Search over strain along [001] under uniaxial stress for a wanted transverse strain of BaLaCd4 (F-43m)

For BaLaCd4 (F-43m), the strain along [001] under uniaxial stress was sought at which the transverse strain equals -0.215 %, within 0.040 %. The answer was obtained from PBEsol calculations in VASP. Only -1.5, -0.75, +0.75 and +1.5 % are available as settings for these runs.

A value of 0.434 % was obtained from the first run, at -1.5 %. So far the value is too high. The next setting, +0.75 %, was picked on the side indicated by the fact that a crystal that is stretched in one direction usually shrinks across it, and it gave -0.208 %. The tolerance is met by this value, so the search was concluded.